Which of 9 crystals that contain arsenic has a bulk modulus of 57.49 GPa, to within 0.80 GPa? I answer it with PET-MAD-S 1.6 in UPET 0.3.1, one candidate after another.

The mean nearest-neighbour distance of each candidate is known from earlier calculations and appears in the table below.

| candidate | structure | mean nearest-neighbour distance (Å) |
|---|---|---|
| Si3As3N | P6_3/m | 2.01 |
| Cd3AsP | Cmme | 2.69 |
| AlGaAsN | Pc | 2.02 |
| Al5InSbAs3P2 | Cm | 2.45 |
| Ca3Ag3AsP2 | P-6 | 2.78 |
| BeGeAs2 | R3m | 2.31 |
| AlInAsP | Pmm2 | 2.49 |
| Zn2GeSnAs4 | I-4 | 2.47 |
| Ga5InAs2N4 | P3m1 | 2.05 |

I let earlier results for crystals that contain arsenic guide the choice. In those, the bulk modulus is mostly lower where the mean nearest-neighbour distance is larger. Si3As3N goes first, at 77.75 GPa. The value is too high. Next is Cd3AsP, with a larger mean nearest-neighbour distance of 2.69 Å, and it gives 57.07 GPa. This meets the target 57.49 GPa within the tolerance, and the search ends with this crystal.